At what share of Sb replaced by Cu is the lattice parameter a of Sb2Te3 (R-3m) 4.3200 Å, to within 0.0060 Å? We find out with rVV10 calculations in the unnamed plane-wave code. Runs are possible only at 0, 7.14, 12.5 and 25 %.

At 0 %, the first result is 4.3931 Å.

The opening run takes an extreme setting. Its value comes out too high, so only the settings on one side stay in play. Next is 7.14 %, which gives 4.3556 Å.

A linear estimate places the target at about 13.9 %. Since 12.5 % is the nearest available setting, the next run uses it and gives 4.3214 Å.

The setting 12.5 % meets the target with 4.3214 Å.